# Al2Mo (P4/mmm): finding the right biaxial strain in the (001) plane for a target in-plane stress

Here's the question. At what biaxial strain in the (001) plane does the in-plane stress of Al2Mo (P4/mmm) reach 1.383 GPa, within 0.300 GPa? We answer it with r2SCAN calculations in the unnamed plane-wave code. The choices are -1.5, -0.75, +0.75 and +1.5 %. Those are the only settings we can run.

First run: -1.5 %. Result: -3.238 GPa. Our value is too low. Because more stretching needs more tensile stress, the next step is +0.75 %. It gives 1.520 GPa. That is within the tolerance. We stop here.